For GaInSbP (P3m1), we look for the pressure that gives a volume per atom of 25.4 Å³ within 0.1 Å³, using PET-OMAD-S+D3(BJ) calculations in UPET 0.3.1. Runs are possible only at 0, 1.5, 3 and 6 GPa, and the search therefore stays within this set.

Starting at 3 GPa, we find 24.9 Å³. The current value is too low. Since pressure lowers the volume per atom, the search moves to 0 GPa, which gives 26.0 Å³.

A linear estimate from the last two runs places the target near 1.6 GPa. We run at 1.5 GPa, the closest setting available, and obtain 25.4 Å³. This is close enough to the target of 25.4 Å³, and the protocol ends after three runs.